The lattice parameter c of Sn2TeS (P4/mmm) depends on the pressure. We seek the setting that gives 6.102 Å, within 0.005 Å, using calculations with PBE in VASP. Calculations are available only at the following settings: 0, 0.5, 1 and 2 GPa.

Starting at 0 GPa, we obtain 6.192 Å. As the value found so far is too high and pressure usually shortens the lattice parameters, the search continues with 1 GPa. The result at this setting is 6.147 Å. A linear estimate from the last two results places the target near 2.00 GPa. We therefore run at 2 GPa, the nearest setting available, and obtain 6.100 Å. This agrees with the target within the tolerance, and the search concludes.

We now collect the runs described above in a single table, keeping the order in which they were made.

```
pressure (GPa)  c (Å)
0               6.192
1               6.147
2               6.100
```